Locating a desired Fermi velocity among crystals of space group R-3m

Which of 9 crystals of space group R-3m comes to a Fermi velocity of 6.01 ×10⁵ m/s, within 0.30 ×10⁵ m/s? Calculations with revPBE in FLEUR, made one candidate at a time, answer this. The crystal structures were relaxed beforehand with a different method, PBE. For all candidates the mean atomic mass is known beforehand, as shown here.

\begin{tabular}{lr}
\hline
candidate & mean atomic mass (u) \\
\hline
LiNiO2 & 24 \\
In2Ag & 113 \\
AgAu & 152 \\
IrRu & 147 \\
Ga2Ag & 82 \\
Hf2CN & 96 \\
CoPdO2 & 49 \\
Zr2CN & 52 \\
Ba2N & 96 \\
\hline
\end{tabular}

Earlier results for crystals of space group R-3m show that those with a higher mean atomic mass mostly have a higher Fermi velocity, and I used this to guide the choice.

I began with Zr2CN, which gave 8.05 ×10⁵ m/s.

With the result too high, a lower mean atomic mass was called for, and LiNiO2 (24 u) came next, giving 1.57 ×10⁵ m/s.

I estimated the required mean atomic mass at about 43 u with a straight line through the last two points. CoPdO2, at 49 u, was the closest match left and gave 4.89 ×10⁵ m/s.

I found no crystal that meets the target of 6.01 ×10⁵ m/s. Judging by the values obtained and by the rule used to choose candidates, the sought crystal would have a mean atomic mass from 49 u to 52 u. None of the candidates not yet computed lies in this interval. Of those computed, CoPdO2 came closest, with 4.89 ×10⁵ m/s.